### Finding the biaxial strain in the (0001) plane that gives La2O3 (P-3m1) the effective electron mass we want

At which biaxial strain in the (0001) plane does La2O3 (P-3m1) reach an effective electron mass of 1.039 mₑ, within 0.006 mₑ? I worked this out with PBE calculations in CP2K. These calculations start from structures that had already been relaxed with PBEsol. For the setting itself, the options are limited to -3, -1.5, 0, +1.5 and +3 %.

The first run, at 0 %, gave 0.938 mₑ. Since the value was too low and a single run gives no direction, I tried +1.5 % next and got 0.922 mₑ.

The step moved away from the target, so the next run was at −1.5 %, on the other side, giving 0.975 mₑ. Moving further in the same direction, to −3 %, gave 1.036 mₑ. Since that falls inside the tolerance, no further runs were needed. In total it took four runs.